It is to be determined at which pressure the lattice parameter b of Hf2TaVSi4 (Pmmm) is 4.56 Å, with a tolerance of 0.01 Å. PET-MAD-S 1.6 calculations in UPET 0.3.1 are used for this. Calculations can be carried out only at the following settings: 0, 3, 6 and 12 GPa.

A first run was made at 0 GPa, giving 4.68 Å. Because pressure usually shortens the lattice parameters, a value that is too high indicates on which side the next setting should lie. The run is therefore made with 6 GPa. It gives 4.53 Å. The target lies between the results at 0 GPa and 6 GPa, so 3 GPa was tried next. It gave 4.60 Å. With 6 GPa, the closest result of 4.53 Å is obtained, but it is not within the tolerance. The target of 4.56 Å is enclosed by the results for the neighbouring settings 3 GPa and 6 GPa. If a straight line is drawn between these two results, the target is reached at about 4.7 GPa.